Search for the biaxial strain in its plane that gives C (single layer) the wanted maximum zone-centre phonon frequency without LO shift

For C (single layer), the biaxial strain in its plane was sought at which the calculated maximum zone-centre phonon frequency without LO shift equals 1399 cm⁻¹ within 9 cm⁻¹. All runs used PBEsol in ABINIT 10.8.3. Only the settings 0, +0.8, +1.6 and +3.2 % were accessible in the calculations.

The first run, at 0 %, gives 1582 cm⁻¹. Here the opening run sat at a limit of the range and came out too high. The search therefore turns to the remaining side, where +1.6 % gives 1490 cm⁻¹. Joining the last two runs by a straight line gives an estimate of about +3.18 %, and the closest setting that can be used, +3.2 %, gives 1401 cm⁻¹. This lies within the tolerance, so the search ends here.

For reference, the runs discussed above are summarized below in chronological order.

```
strain (%)  max. phonon at Γ, no LO shift (cm⁻¹)
0                                           1582
1.6                                         1490
3.2                                         1401
```